Which of 9 crystals that contain nitrogen has a shear modulus of 128.25 GPa, within 3.00 GPa? To answer this, PBEsol calculations are run in VASP on one candidate after another. The formation energy of each candidate, known from earlier calculations, is listed in the table below.

```
candidate    structure  formation energy (eV/atom)
Y2Sc2AlInN6       P2/m                     -1.3731
ZrTaN2           P-6m2                     -1.6005
NbVCN            P-6m2                     -0.7687
Al3InB2N6           P1                     -1.0365
Al3InN4             Cm                     -1.0739
NaSbN2           I-42d                      0.0900
Mg3H3N           Pm-3m                     -0.4974
YSc3InN5          Imm2                     -1.5558
Ga2InN3           Immm                     -0.0208
```

Earlier results suggest a useful rule for crystals that contain nitrogen: where the formation energy is higher, the shear modulus is mostly lower. The search followed this rule in choosing candidates.

For ZrTaN2, the first candidate, the shear modulus is 174.12 GPa. As this is above the target, the next candidate is NbVCN, whose formation energy of -0.7687 eV/atom is higher. Its calculation yields 102.29 GPa. The last two results define a straight line that reaches the target at a formation energy of about -1.0693 eV/atom. Of the candidates not yet calculated, Al3InN4 (-1.0739 eV/atom) is closest, and its result is 94.50 GPa. Against the rule of thumb, Al3InN4 lies further from the target than the previous candidate. Evidently the formation energy is not all that counts, and further candidates are considered. Since the result lies below the target, the next candidate should have a lower formation energy. This is YSc3InN5, with -1.5558 eV/atom, and its calculation gives 130.02 GPa. This crystal is therefore the one that was sought, found after four runs.